Runs with r2SCAN in VASP 6.6.1 search for the pressure that brings the minimum direct gap of ZrHf2O6 (Immm) to 4.084 eV, within 0.008 eV. The available settings are 0, 3, 6 and 9 GPa, and nothing in between can be run.

Starting at 0 GPa yields 4.061 eV. Run one took an extreme setting and fell short. Settings on one side are all that is left. Trying 3 GPa gives 4.099 eV. No setting hits the target. 0 GPa and 3 GPa are neighbours, and 4.084 eV lies between their results, but neither result is within the tolerance. Closest is 3 GPa, with 4.099 eV. A straight line between the two reaches 4.084 eV at about 1.8 GPa.